### Setting the volume per atom of ZrTiO4 (P-4m2) by varying the pressure

For ZrTiO4 (P-4m2), the pressure giving a volume per atom of 10.049 Å³ (within 0.040 Å³) is determined by a series of r2SCAN runs in VASP. No settings other than 0, 5, 10 and 20 GPa were considered in the runs.

The first calculation, at 0 GPa, results in 10.585 Å³.

It is known that pressure lowers the volume per atom. As the current value is too high, 10 GPa is run next and gives 10.076 Å³.

This is within the tolerance, and the search is ended.